# How to pick, from crystals that contain oxygen, a crystal with a given Debye temperature

Our question is which of 11 crystals that contain oxygen has a Debye temperature of 487.39 K, allowing a tolerance of 10.00 K. We calculate the Debye temperature with PBEsol in VASP, one candidate after another. The volume per atom of each candidate is already known from earlier calculations, and the table below lists it.

```
candidate  structure  volume per atom (Å³)
ZrSiO4         F-43m                23.411
MgSc4CdO8      F-43m                12.429
TaPbNO2       P4/mmm                13.240
Ba2TiPbO6       Amm2                14.522
Ca2NbAlO6      Fm-3m                11.217
Ba2ZrTaO6      Fm-3m                14.157
SiGe2SnO8         Pm                 9.686
SrZrAl2O6     P4/mmm                 9.986
YAsO4       I4_1/amd                13.095
MgZnO2      I4_1/amd                 9.548
La3InO         Pm-3m                25.149
```

To choose among the candidates, we rely on earlier results for crystals that contain oxygen. In those, a larger volume per atom has mostly been accompanied by a lower Debye temperature.

The first candidate is TaPbNO2, and the calculation gives a Debye temperature of 451.90 K. Since the result is too low, the next candidate should have a smaller volume per atom. MgSc4CdO8, at 12.429 Å³, gives 561.74 K. To bring the value down toward the target, we pick a crystal with a larger volume per atom, namely YAsO4 with 13.095 Å³. It yields 485.00 K. With this result we have found the crystal we were after, and no further calculations are needed. In total, the search for 487.39 K took three runs.